**Selecting one of the crystals that contain thallium by its volume per atom**

One at a time, candidates from 12 crystals that contain thallium are calculated with SevenNet-0 in SevenNet 0.13.0, until one shows a volume per atom of 24.5 Å³ within 0.7 Å³.

Already available for all candidates is the mean atomic mass, listed here:

| candidate | mean atomic mass (u) |
|---|---|
| CsTlPb2F6 (R3) | 87 |
| GaTlSe2 (I4/mcm) | 108 |
| InTlS2 (P6_3/mmc) | 96 |
| Tl2SnAs2S6 (P-3) | 79 |
| Tl2BrF (P4/mmm) | 127 |
| YTlAgAuO4 (P-6m2) | 83 |
| CsTlI3 (cubic perovskite) | 144 |
| LiTlF4 (R-3m) | 48 |
| NaTl2Bi (Heusler) | 160 |
| NaZn2TlF6 (Pmm2) | 47 |
| ScAlTl2F8 (I4/mmm) | 53 |
| Zr2TlC (P6_3/mmc) | 100 |

Earlier results for crystals that contain thallium show that those with a higher mean atomic mass mostly have a larger volume per atom. This guides the choice of the next candidate.

1. The calculation for GaTlSe2, the first candidate, gives 27.8 Å³.
2. To bring the value down, a crystal with a lower mean atomic mass is chosen: InTlS2, at 96 u. It gives 24.8 Å³.

The search ends with InTlS2, whose value of 24.8 Å³ is close enough to 24.5 Å³, after two runs.